Here we search for the strain along [001] under uniaxial stress that gives GaNi2Bi (Pmc2_1) a uniaxial stress of 0.8 GPa, within 0.1 GPa. Each run is a calculation with PBEsol in VASP 6.6.1. We can only run the calculations at the following settings: -2.4, -1.2, +1.2 and +2.4 %. Values in between are not available.

The calculation at -1.2 % comes first and gives -0.7 GPa. The value so far is too low. Since more stretching needs more tensile stress, the next run uses +2.4 %, and it gives 0.8 GPa. Good, that lies within the tolerance of the target value. The search ends here.